Sr2AlBiO6 (Fm-3m), minimum direct gap. Want 1.15 eV, within 0.03 eV. Will scan pressure. r2SCAN+D3(BJ) calculations in GPAW. Relaxation was done separately, with r2SCAN. Settings are limited to 0, 3, 6 and 9 GPa. Other values cannot be run.

At 6 GPa the value is 1.35 eV. Over the target. A second setting is needed, 9 GPa. Result is 1.52 eV. From a straight line through the last two results: about 2.5 GPa. Nearest setting, 3 GPa, gives 1.17 eV. This meets the target of 1.15 eV. Done after three runs.